Here the task is to find, among 10 crystals of space group Immm that contain sulfur, a crystal with a shear modulus of 27.79 GPa, within 0.50 GPa. The shear modulus is calculated in the unnamed plane-wave code with PBEsol, candidate by candidate. The formation energy of every candidate is known from previous calculations and is collected in the following table.

| candidate | formation energy (eV/atom) |
|---|---|
| Cd3Se2S | -0.499 |
| Sn3PbSeS3 | -0.482 |
| Sn3Se2S | -0.449 |
| Mn2ZnS3 | -0.473 |
| Pb3SeS2 | -0.550 |
| Mg2SnS3 | -1.079 |
| Ba2SrS3 | -2.163 |
| Sc2TeS2 | -1.717 |
| Ge3Se2S | -0.249 |
| Pb3Se2S | -0.543 |

Since earlier results for crystals of space group Immm that contain sulfur mostly pair a higher formation energy with a higher shear modulus, the candidates are chosen accordingly.

The first candidate is Sn3PbSeS3, whose shear modulus comes out as 31.70 GPa.

This is too high, so a crystal with a lower formation energy comes next: Mg2SnS3, with a formation energy of -1.079 eV/atom. It gives 37.93 GPa.

The value for Mg2SnS3 departs from the target, which the rule of thumb did not predict. The formation energy is thus not all that counts, and the search proceeds. Since the value is too high, Ba2SrS3 is chosen next for its lower formation energy of -2.163 eV/atom. It yields 28.02 GPa.

With this result the search is complete after three runs, and this crystal is the one sought.